### A target mean nearest-neighbour distance in crystals that contain arsenic

Out of 13 crystals that contain arsenic, we want the one with a mean nearest-neighbour distance of 2.344 Å, give or take 0.030 Å. Each candidate gets its own r2SCAN+D3(BJ)-ATM run in the unnamed plane-wave code.

For each candidate we already know the mean atomic mass. Here it is:

| candidate | structure | mean atomic mass (u) |
|---|---|---|
| Al3Sb2As | P3m1 | 67 |
| NbSiAs | P4/nmm | 65 |
| Ag2AsPN4 | I-4 | 47 |
| MgGeAs2 | I-42d | 62 |
| GaAlAs2 | P-4m2 | 62 |
| Al4GaSbAs4 | R3m | 60 |
| ZrAs | rock salt | 83 |
| Li4AsH | I4_1/a | 17 |
| Al2In2AsP3 | Fmm2 | 56 |
| MgSiAs2 | I-42d | 51 |
| Ga7AsP6 | Cm | 53 |
| Ga3As2N | I-4m2 | 62 |
| Al3InBAs5 | R3m | 58 |

We look at earlier results for crystals that contain arsenic. Those with a higher mean atomic mass mostly show a larger mean nearest-neighbour distance. So we choose with that in mind.

Start with Al4GaSbAs4. It comes out at 2.465 Å.

Above target. Next is Ga7AsP6, whose mean atomic mass is lower, at 53 u. We get 2.356 Å.

So this is the crystal we were looking for.